Which of 14 films with (010) faces gives an electron affinity of 3.771 eV? We accept results within 0.090 eV. Calculations use PBE in Quantum ESPRESSO, one candidate at a time. The table below shows the band gap for each candidate. These values come from earlier calculations.

<table>
<tr><th>candidate</th><th>crystal structure</th><th>film</th><th>band gap (eV)</th></tr>
<tr><td>CuSbSe2(010)</td><td>Pnma</td><td>10.1 Å</td><td>0.509</td></tr>
<tr><td>Sb4Te3S3(010)</td><td>C2/m</td><td>8.2 Å</td><td>1.270</td></tr>
<tr><td>AlGa2N3(010)</td><td>Imm2</td><td>4.8 Å</td><td>1.273</td></tr>
<tr><td>LiPbIO(010)</td><td>C2/m</td><td>4.1 Å</td><td>3.078</td></tr>
<tr><td>SiGe5(010)</td><td>Imm2</td><td>6.1 Å, H-capped</td><td>1.214</td></tr>
<tr><td>Al3As2P(010)</td><td>Imm2</td><td>12.0 Å</td><td>1.087</td></tr>
<tr><td>Sc2AlN3(010)</td><td>Immm</td><td>4.5 Å</td><td>1.125</td></tr>
<tr><td>Pb5TeS4(010)</td><td>C2/m</td><td>8.6 Å</td><td>1.305</td></tr>
<tr><td>SiCO4(010)</td><td>Cc</td><td>3.9 Å</td><td>5.969</td></tr>
<tr><td>Na2Bi2TeS3(010)</td><td>Cm</td><td>10.4 Å</td><td>0.945</td></tr>
<tr><td>GaInN2(010)</td><td>Cm</td><td>8.5 Å</td><td>0.722</td></tr>
<tr><td>La2YSc2InN6(010)</td><td>–</td><td>7 Å, La at the surface</td><td>0.375</td></tr>
<tr><td>ScAl3N4(010)</td><td>Cm</td><td>8.1 Å</td><td>2.419</td></tr>
<tr><td>GaIn5As6(010)</td><td>Cm</td><td>19.4 Å</td><td>0.260</td></tr>
</table>

For films with (010) faces, earlier results link band gap and electron affinity. As the band gap rises, the electron affinity usually falls. The choice follows that link.

The search begins with LiPbIO(010), which gives 2.194 eV. Too low. We move to a smaller band gap and try GaInN2(010) (0.722 eV). The result is 4.735 eV. A straight line through the last two points hits the target near a band gap of 1.616 eV. The best remaining match is Pb5TeS4(010), at 1.305 eV. Its result is 3.406 eV. A linear estimate from the last two points suggests a band gap near 1.145 eV. The closest remaining crystal is Sc2AlN3(010), at 1.125 eV. The result is 2.594 eV. The rule of thumb fails for Sc2AlN3(010). Its result moved away from the target, so the band gap is not the whole story. Since the value is too low, we look for a smaller band gap. Na2Bi2TeS3(010) has 0.945 eV. It gives 3.773 eV. This crystal matches the target within the tolerance. The search is done.